**HfO2 (P4_2/nmc): tuning the minimum optical phonon frequency through the pressure**

For HfO2 (P4_2/nmc), the minimum optical phonon frequency depends on the pressure. The aim is a minimum optical phonon frequency of 114 cm⁻¹, within 1 cm⁻¹. We calculate it with LDA in the unnamed code. Calculations are available only at the following settings: 0, 2, 4 and 8 GPa.

We begin at 4 GPa. The result is 110 cm⁻¹. The value is too low, but one run gives no direction. A further run at 2 GPa is needed. It yields 108 cm⁻¹.

A linear estimate from the last two results points to about 8.0 GPa. We take the closest setting, 8 GPa, and obtain 114 cm⁻¹. The target of 114 cm⁻¹ is thus met. The search required three runs.